At what pressure is the mean nearest-neighbour distance of Li2AuSn (F-43m) equal to 2.7656 Å, within 0.0030 Å? We settle this with PBEsol calculations in VASP. In this set of calculations, runs are possible at 0, 1.5, 3, 4.5 and 6 GPa and nowhere in between.

Our first calculation is at 0 GPa, and it gives 2.7871 Å. The current value is too high. From physics, pressure usually brings the atoms closer together, so the search moves on to 3 GPa. The result is 2.7492 Å. Drawing a straight line through the last two results, we expect the target at about 1.7 GPa. At 1.5 GPa, the nearest setting we can use, the result is 2.7672 Å. That meets the target, so we stop after three runs.